We search 9 crystals that contain gallium for a minimum direct gap of 6.01 eV, within 0.08 eV, calculating one candidate at a time with HSE06@PBE in GPAW 26.7.0. PBE supplies the relaxed structures on which these calculations rest. The mean atomic mass is known for all candidates. The table collects it.

```
candidate    structure  mean atomic mass (u)
GaTlTeSe          Fmmm                 120.2
Ga6AsP5             Cm                  54.0
Al2Ga4As3P3         Cm                  54.2
GaInAg2S4          I-4                  66.1
GaInP2          Pmn2_1                  61.6
NaGaSi2O6         C2/c                  24.5
AlGa3Se6            Cm                  71.0
GaAlSb2           P3m1                  85.1
Zn2Ga2O5      P6_3/mmc                  38.9
```

Earlier results for crystals that contain gallium show that those with a higher mean atomic mass mostly have a smaller minimum direct gap. We use this to guide the choice.

The first candidate is GaInP2. It gives 1.53 eV.

Since the value lies below the target, we move to a lower mean atomic mass and take NaGaSi2O6, at 24.5 u. It yields 6.02 eV.

The result lies within the tolerance of the target, which makes this the crystal we seek.